Using GPAW 26.7.0 with SCAN, band gap is calculated candidate by candidate to find which of 10 crystals of two elements reaches 5.33 eV within 0.20 eV. Geometry relaxation had been carried out with r2SCAN+D3(BJ) before these calculations.

For every candidate, mean atomic mass is known in advance:

```
candidate  structure  mean atomic mass (u)
HBr           Cmc2_1                 40.46
GeC         P6_3/mmc                 42.32
ZrSe2      CdI2 type                 83.06
ZrI4           P-43m                119.76
BiI        CsCl type                167.94
SiCl3           C2/m                 33.61
BiI             C2/m                167.94
PbF4          I4/mmm                 56.64
ZrSe2       fluorite                 83.06
CdCl2           R-3m                 61.10
```

Earlier results for crystals of two elements indicate that those with a higher mean atomic mass mostly have a smaller band gap, which is used to guide the search.

For ZrI4, the first candidate, the calculated band gap is 2.86 eV.

A lower mean atomic mass is needed, and PbF4 (56.64 u) is calculated next, returning 2.58 eV.

This departure for PbF4 shows that mean atomic mass does not fully determine the outcome. We continue with the remaining candidates. Since the value is too low, HBr is tried next, having a lower mean atomic mass of 40.46 u. It yields 5.21 eV.

This crystal is the one sought, and the search ends after three runs.